I am looking for a crystal among 14 single layers that contain bromine whose electron affinity is 2.8 eV, within 0.1 eV. Each candidate is calculated in turn with PBEsol in VASP 6.6.1.

Earlier calculations provide the band gap for all candidates, listed here.

```
candidate  band gap (eV)
InBr3                3.0
ZnGeBr6              1.5
MgZnBr4              3.5
Mg2Br3Cl             3.5
MgGeBr6              1.7
GeBr2                2.2
MgCdBr4              3.4
CaMg2Br6             4.6
MgHgBr4              2.1
Pb2BrN               1.0
SbBrO                1.7
CuSbBr4              0.6
SnPbBr4              2.1
IrBr3                1.8
```

Earlier results for single layers that contain bromine show that those with a larger band gap mostly have a smaller electron affinity. This guides the choice of the next candidate. The calculation for MgCdBr4, the first candidate, gives 3.7 eV. That is too high, so the next candidate should have a larger band gap: CaMg2Br6, with 4.6 eV. It gives 2.8 eV. The search is complete after two runs, since this crystal is the one that was looked for.